The goal is to find the strain along [010] under uniaxial stress at which the mean nearest-neighbour distance of Mg2PN3 (Cmc2_1) comes to 1.7682 Å, give or take 0.0006 Å. The tool for this is r2SCAN, run in VASP. The calculations could be run only at -2.4, -1.2, 0, +1.2 and +2.4 %.

The search begins at 0 %, which gives 1.7766 Å. The result is too high. Basic physics says that stretching a crystal usually moves its atoms apart. This makes -2.4 % the sensible next setting. It returns 1.7685 Å. It lies within the tolerance of the target. No further run is needed.